In search of the right biaxial strain in the (110) plane: the minimum direct gap of GaAs (zinc blende)

The aim here is to find the biaxial strain in the (110) plane at which GaAs (zinc blende) attains a minimum direct gap of 5.223 eV, to within 0.030 eV. The answer comes from calculations with ωB97X, run in VASP 6.6.1. All structures entered the calculations already relaxed, the relaxation having been done with r2SCAN. Calculations are available only at the following settings: -1, 0, +1 and +2 %.

Starting at 0 % gives a value of 5.474 eV. Because the value is above the target and its trend is not yet known, the next run is placed at +2 %. It gives 4.991 eV.

The two latest results, joined by a straight line, suggest about +1.0 %. At +1 %, the closest available value, the calculation gives 5.237 eV. The value is acceptably close to 5.223 eV, and no further runs are required.